# Which of the crystals of space group P-3m1 has the volume per atom I want?

I had 9 crystals of space group P-3m1 and wanted one with a volume per atom of 10.80 Å³, give or take 0.30 Å³. Using r2SCAN in VASP 6.6.1, I calculated the volume per atom for one candidate after another. Each candidate's mean atomic mass was available before the search:

```
candidate   mean atomic mass (u)
Ag2Pb3                    167.47
Ba3Sc2HfO9                 54.96
Nb2CrCN2                   46.31
WMoN2                      76.95
Nb2RuN3                    54.82
Ru2SiGe                    75.71
TiNb2N3                    45.95
Nb4W5                     143.42
CeCuGeH                    69.33
```

To pick the next candidate, I leaned on a pattern seen in earlier results for crystals of space group P-3m1: where the mean atomic mass is higher, the volume per atom is mostly larger as well.

1. The first candidate is TiNb2N3, and its volume per atom comes out as 10.33 Å³.
2. The result is below the target, so I picked Nb2RuN3, whose mean atomic mass is higher at 54.82 u. It gives 10.36 Å³.
3. Since the value is too low, I chose Ba3Sc2HfO9, with a mean atomic mass of 54.96 u, which is higher. The result is 14.62 Å³.

So the trail goes cold. The rule behind my search, read together with the values already in hand, points to a mean atomic mass somewhere from 54.82 u to 54.96 u. None of the untried crystals has one there. Of everything I computed, Nb2RuN3 came nearest, with 10.36 Å³.